MnZnO2 (P3m1): adjusting biaxial strain in the (0001) plane to obtain a required volume per atom

At which biaxial strain in the (0001) plane does the volume per atom of MnZnO2 (P3m1) reach 13.42 Å³, within 0.03 Å³? This is determined here through SevenNet-l3i5 calculations in SevenNet 0.13.0. The admissible settings are limited to -3, -1.5, 0 and +1.5 %.

The first run, at 0 %, gives 13.24 Å³.

At this stage the result is too low. It is known that stretching a crystal usually gives it more volume. The search therefore moves to +1.5 %, where the value is 13.43 Å³. With this result inside the tolerance, the search stops.